The question addressed here is at which biaxial strain in the (0001) plane the minimum optical phonon frequency of TaS2 (R3m) comes to 221.4 cm⁻¹ within 1.0 cm⁻¹. Calculations with rev-vdW-DF2 in CP2K 2026.2 provide the answer. Runs can be carried out at -2, -1, 0, +1 and +2 %, and at no other setting.

At 0 %, the initial run gives 226.8 cm⁻¹.

As the value exceeds the target and the direction of change is not yet known, a further run at -1 % is made. It yields 231.3 cm⁻¹.

By a linear estimate through the last two points, the target lies at about +1.2 %. The next run therefore uses +1 % and gives 221.7 cm⁻¹.

This satisfies the tolerance, which concludes the search.

The runs are summarized below in the sequence in which they were made.

```json
[
  {"strain (%)": 0, "min. optical phonon at Γ (cm⁻¹)": 226.8},
  {"strain (%)": -1, "min. optical phonon at Γ (cm⁻¹)": 231.3},
  {"strain (%)": 1, "min. optical phonon at Γ (cm⁻¹)": 221.7}
]
```